### Picking out one of the crystals of three elements by its mean nearest-neighbour distance

Which of these 15 crystals of three elements has a mean nearest-neighbour distance of 1.81 Å, within 0.04 Å? We find out by calculating mean nearest-neighbour distance for one candidate after another with PBE in VASP 6.6.1.

For guidance, this is the known mean atomic mass of each candidate:

<table>
<tr><th>candidate</th><th>structure</th><th>mean atomic mass (u)</th></tr>
<tr><td>RbSnCl3</td><td>cubic perovskite</td><td>62.11</td></tr>
<tr><td>MnPdPt2</td><td>P4mm</td><td>137.88</td></tr>
<tr><td>LaFeO3</td><td>Pnma</td><td>48.55</td></tr>
<tr><td>Ta3SbSe10</td><td>Pm</td><td>103.88</td></tr>
<tr><td>InAg2Sb</td><td>Pmma</td><td>113.08</td></tr>
<tr><td>Ga3BSb4</td><td>R3m</td><td>88.38</td></tr>
<tr><td>In8Sb3P5</td><td>Pm</td><td>89.92</td></tr>
<tr><td>NdGaGe</td><td>P-6m2</td><td>95.53</td></tr>
<tr><td>GaIn3N4</td><td>Pm-3m</td><td>58.78</td></tr>
<tr><td>TiAl3Co4</td><td>Im-3m</td><td>45.57</td></tr>
<tr><td>Mg2BeO3</td><td>Imm2</td><td>17.60</td></tr>
<tr><td>Nd2Zn3Tl3</td><td>Pmmm</td><td>137.22</td></tr>
<tr><td>ZnTl2Cl4</td><td>P2_1</td><td>87.99</td></tr>
<tr><td>Sc3GaGe</td><td>Pm-3m</td><td>55.44</td></tr>
<tr><td>Ga4As3P</td><td>Amm2</td><td>66.83</td></tr>
</table>

So to pick the next candidate, we lean on what earlier results show for crystals of three elements: those with a higher mean atomic mass mostly have a larger mean nearest-neighbour distance. Our first calculation is for TiAl3Co4, and it gives 2.50 Å. Since the result is above the target, we pick Mg2BeO3 with its lower mean atomic mass of 17.60 u. That gives 1.78 Å. That matches the target of 1.81 Å within the tolerance, so this crystal is the one we wanted.